**Screening nickel-doped crystals for a chosen gap between filled and empty levels**

This section records a search among 8 nickel-doped crystals for one with a gap between filled and empty levels of 0.849 eV, within 0.030 eV. Each candidate was calculated in turn with PBEsol in VASP.

Earlier calculations give the change in volume per atom of all candidates, as listed below.

| candidate | crystal structure | defect | change in volume (%) |
|---|---|---|---|
| Sr2HfTiO6 | I4/m | Ni-doped, cell of 40 atoms | −1.5 |
| MgZn2CdO4 | P3m1 | Ni-doped, cell of 32 atoms | −0.3 |
| KMnF3 | cubic perovskite | Ni-doped, cell of 40 atoms | −1.9 |
| Mg2Zn3O5 | Imm2 | Ni-doped, cell of 30 atoms | −0.3 |
| Co3O4 | Fd-3m | Ni-doped, cell of 28 atoms | 0.3 |
| SrTiO3 | I4/mcm | Ni-doped, cell of 40 atoms | −1.5 |
| NaFeO2 | P4_12_12 | Ni-doped, cell of 32 atoms | −0.5 |
| Co8Si7Ge | R3 | Ni-doped, cell of 32 atoms | 0.3 |

I relied on a trend seen in earlier results for nickel-doped crystals: where the change in volume per atom is larger, the gap between filled and empty levels mostly falls.

1. My first calculation was for Ni-doped Co3O4. The result is 0.000 eV.
2. Since the result is too low, the next candidate has a smaller change in volume per atom. I chose Ni-doped Sr2HfTiO6 (−1.5 %), which gives 0.685 eV.
3. A straight line through the last two results puts the target at a change in volume per atom of about −1.9 %. Of the remaining candidates, Ni-doped KMnF3 comes closest (−1.9 %), and it gives 0.867 eV.

So this is the crystal that the search was meant to find, reached after three runs.